The aim here is to find the biaxial strain in the (111) plane at which HfPtSi (half-Heusler) attains a volume per atom of 18.113 Å³, to within 0.030 Å³. The volume per atom is computed with PBEsol in Quantum ESPRESSO 7.5. It should be kept in mind that the calculations were restricted to -1.5, -0.75, 0, +0.75 and +1.5 %.

The search opens with a run at 0 %, which gives 18.448 Å³. The current value is too high, and the physics offers a clear guide here: stretching a crystal usually gives it more volume. Following this, the search turns to -1.5 %, where the value is 18.132 Å³. This meets the target of 18.113 Å³ within the tolerance, which concludes the search after two runs.